**Screening crystals that contain zirconium by their density**

This section shows how to search a set of 15 crystals that contain zirconium for a density of 6.014 g/cm³, within 0.200 g/cm³. The density of each candidate is calculated in turn with SevenNet-l3i5 in SevenNet.

The table below gives the mean atomic mass of each candidate, which is known in advance.

| candidate | structure | mean atomic mass (u) |
|---|---|---|
| ZrRuN2 | P-3m1 | 55 |
| ZrGeN2 | R-3m | 48 |
| Zr4Nb2CN5 | Pm | 53 |
| Rb2Zr2O5 | P4/mmm | 48 |
| Sr3ZrNb2O9 | P-3m1 | 46 |
| ZrHfC2 | R-3m | 73 |
| Sr2ZrRuO6 | Amm2 | 46 |
| Ba2ZrTiO6 | P4/mmm | 51 |
| ZrSiO4 | P4/mmm | 31 |
| ZrSiO4 | P2_1/c | 31 |
| Zr2Ta2ReW | C2/m | 152 |
| ZrAlWC | P-3m1 | 79 |
| KLaZr2O6 | Fm-3m | 46 |
| LiZr2BiO6 | P4/mmm | 49 |
| Zr2HfGeS8 | P-42m | 58 |

Earlier results for crystals that contain zirconium show that those with a higher mean atomic mass mostly have a higher density. We use this trend to guide our choice.

To begin with, we calculate Sr3ZrNb2O9 and find a density of 5.397 g/cm³. The result falls short of the target. Following the rule of thumb, we move to a higher mean atomic mass and calculate Zr4Nb2CN5, whose mean atomic mass is 53 u. The result is 7.309 g/cm³. The result exceeds the target. Following the rule of thumb, we move to a lower mean atomic mass and calculate ZrGeN2, whose mean atomic mass is 48 u. The result is 5.914 g/cm³. This crystal meets the target within the tolerance, which concludes the search.